**Which of the crystals that contain tin has the wanted volume per atom?**

Among 15 crystals that contain tin, the one with a volume per atom of 24.999 Å³ is to be found, to within 0.700 Å³. The candidates are calculated one at a time in MACE 0.3.16 with MACE-MPA-0. Before the search is started, the mean atomic mass is known for every candidate, as shown below.

```
candidate,structure,mean atomic mass (u)
Al4Si2GeSnO14,Cm,26.34
GaCuSn2O6,R3,46.67
Cu3Au3Sn2,P-6m2,127.37
Sc2ZnSnO6,P-6m2,37.00
La2CuSnO6,R-3,55.61
Ga2CdSnO6,P-6m2,46.66
Ba4TiNbSn2O12,I4/mmm,55.98
Si5Sn,Pm,43.19
Mn3Cu3Sn2,P-6m2,74.11
SrCaSn,Pnma,82.14
SnS2,rutile,60.94
Sn2SeS3,R-3m,68.76
Cu2SnTe3,Imm2,104.77
Mg4SiSnO8,P3m1,26.57
GeSn3C2,Imm2,75.46
```

For crystals that contain tin, the mean atomic mass and the volume per atom have mostly risen together in earlier results: a higher mean atomic mass went with a larger volume per atom. The next candidate is chosen on this basis.

The search is started with Cu2SnTe3. Its volume per atom comes out as 29.469 Å³. This result is too high, so a crystal with a lower mean atomic mass is chosen next: SrCaSn, whose mean atomic mass is 82.14 u. It gives 34.639 Å³. With SrCaSn, the search has moved away from the target, contrary to the rule of thumb. Mean atomic mass is thus only a rough guide, and further candidates are tried. A lower mean atomic mass should bring the value down, so GaCuSn2O6 is chosen, with 46.67 u. Its result is 11.757 Å³. If a straight line is drawn through the last two results, the target is expected at a mean atomic mass of about 67.20 u. The closest candidate left is Sn2SeS3 (68.76 u), for which 24.790 Å³ is obtained. With this crystal the target is reached, so no further candidates need to be calculated.